We look for a crystal among 14 crystals of two elements whose density is 8.096 g/cm³, to within 0.500 g/cm³. Each candidate is calculated in turn, using PBEsol+D3(BJ)+ATM in GPAW 26.7.0. The known mean atomic mass of each candidate is given in the following table.

| candidate | mean atomic mass (u) |
|---|---|
| IrSn2 (fluorite) | 143.21 |
| Na2S (antifluorite) | 26.01 |
| LiH (rock salt) | 3.97 |
| SrO (rock salt) | 51.81 |
| Al2Cu (I4/mcm) | 39.17 |
| InAg3 (Cu3Au type) | 109.61 |
| CuAu (P4/mmm) | 130.26 |
| ZrS (rock salt) | 61.64 |
| CuO (Cccm) | 39.77 |
| BAs (zinc blende) | 42.87 |
| Co3W (Cu3Au type) | 90.16 |
| Al2Pt (antifluorite) | 83.01 |
| PtMo3 (Cu3Au type) | 120.73 |
| NbRu3 (Cu3Au type) | 99.03 |

Earlier results indicate a rule for crystals of two elements. Those with a higher mean atomic mass mostly show a higher density. The search relies on this rule.

The calculation for Na2S comes first. It yields 1.974 g/cm³. This is too low. A crystal with a higher mean atomic mass is next: Al2Pt, with 83.01 u. It gives 8.230 g/cm³. The tolerance is met by this crystal. The search took two runs in total.